**Determination of the strain along [0001] under uniaxial stress required for a target Fermi velocity in Sc (hcp)**

The aim was to identify the strain along [0001] under uniaxial stress at which Sc (hcp) has a Fermi velocity of 2.644 ×10⁵ m/s, within 0.010 ×10⁵ m/s. To this end, r2SCAN calculations were carried out with the unnamed plane-wave code. Only the settings -4.5, -3, -1.5 and 0 % could be sampled in the calculations.

The search was started at 0 %, where 2.375 ×10⁵ m/s was found. The first run was performed at an end of the range of settings and fell short of the target. The remaining candidates therefore lay on one side only, and the calculation was repeated with -3 %, giving 2.553 ×10⁵ m/s. A linear estimate based on the last two results places the target near -4.5 %. The closest available setting is -4.5 %, at which 2.646 ×10⁵ m/s was obtained. This is within the tolerance, and the search was therefore ended.